Searching crystals of space group P-42m for a wanted minimum direct gap

The target was a minimum direct gap of 3.7 eV, within 0.2 eV. The candidates were 10 crystals of space group P-42m. I calculated one at a time, with HSE06@PBE in GPAW. The structures were relaxed with PBEsol before these calculations. Each candidate's mean atomic mass was already available:

```
candidate   mean atomic mass (u)
Mg2ZnCdTe4                  92.1
YAl2GaN4                    33.6
Al2GaBAs4                   54.3
Zr3HfO8                     48.3
AlGa2InAs4                  72.6
Al2GaInN4                   36.8
In2CdSe4                    94.0
ZrHf3O8                     62.9
ZrHf3S8                     73.6
ZrHf3Se8                   104.9
```

Earlier results help here. For crystals of space group P-42m, those with a higher mean atomic mass mostly show a smaller minimum direct gap. So the mean atomic mass guides the search.

I started with In2CdSe4, which gave 1.7 eV. That is too low, so I picked a crystal with a lower mean atomic mass: AlGa2InAs4, at 72.6 u. It gave 1.2 eV. That didn't follow the rule. The result for AlGa2InAs4 moved away from the target, so more than mean atomic mass matters here. I kept going. With the result below the target, the next choice is Al2GaInN4, which has a lower mean atomic mass of 36.8 u. Its result is 3.1 eV. The result was below the target. So I went to a lower mean atomic mass and chose YAl2GaN4 (33.6 u). That gave 3.8 eV. This one fits, so I stopped here.